The aim is to find the biaxial strain in the (001) plane at which Al2CoAg (P4/mmm) has a maximum atomic spin moment of 0.34 μB (within 0.01 μB), using PBEsol calculations carried out with GPAW. Runs are restricted to -3.6, -2.4, -1.2 and 0 %.

Starting at -1.2 %, the calculation yields 0.49 μB. To see which way to move from a value that is too high, the setting is changed to -2.4 %, where the result is 0.42 μB. Joining the last two runs by a straight line gives an estimate of about -3.8 %, and the closest setting that can be used, -3.6 %, gives 0.35 μB. Thus -3.6 % is the setting sought, with 0.35 μB, reached in three runs.